The aim is to find the share of Be replaced by Zn at which the band gap of BeF2 (P6_222) equals 5.03 eV to within 0.20 eV. I use PBE+D3(BJ) calculations carried out with GPAW. Before these calculations, I relaxed the crystal structures with a different method, r2SCAN. Only the settings 0, 33.3, 66.7 and 100 % could be computed, so the answer has to be chosen from among them.

I begin at 100 %, where I find 4.30 eV.

My first result, obtained at one limit of the settings, was below the target. With only one direction left to explore, I ran 33.3 % next and obtained 5.90 eV.

Following a straight line through the last two runs, the target should lie near 70 %. The nearest available setting, 66.7 %, gives 4.98 eV.

This is close enough to 5.03 eV to meet the tolerance, and I stopped there.